Which of these 11 crystals of space group P3m1 reaches a transverse speed of sound of 4.223 km/s, within 0.090 km/s? Candidates are calculated singly with PBEsol in the unnamed code.

From earlier calculations, the candidates have the following values of mean nearest-neighbour distance.

```
candidate    mean nearest-neighbour distance (Å)
Zn5CdTe5S                                  2.570
GaAlSb2                                    2.653
TiAl2Mo3C2                                 2.259
GaB2SbP2                                   2.111
Ti2AlPt                                    2.689
Al2GaInSb4                                 2.681
Cd6Te3Se2S                                 2.662
GaNiCu                                     2.459
Ta2Nb2CN3                                  2.182
Al3GaIn2Sb6                                2.689
Al3CoRh                                    2.454
```

Earlier results for crystals of space group P3m1 show that a larger mean nearest-neighbour distance mostly goes with a lower transverse speed of sound. This guides the choice.

Calculating Ti2AlPt first yields a transverse speed of sound of 2.739 km/s. The result is below the target, so we move to a smaller mean nearest-neighbour distance and take GaNiCu, at 2.459 Å. Result: 2.290 km/s. With GaNiCu, the result departs from the target despite the rule of thumb. Mean nearest-neighbour distance is therefore not everything, and we proceed. To bring the value up, we choose a smaller mean nearest-neighbour distance. GaB2SbP2 has 2.111 Å and gives 4.144 km/s. This is the one looked for. It agrees with 4.223 km/s within the tolerance.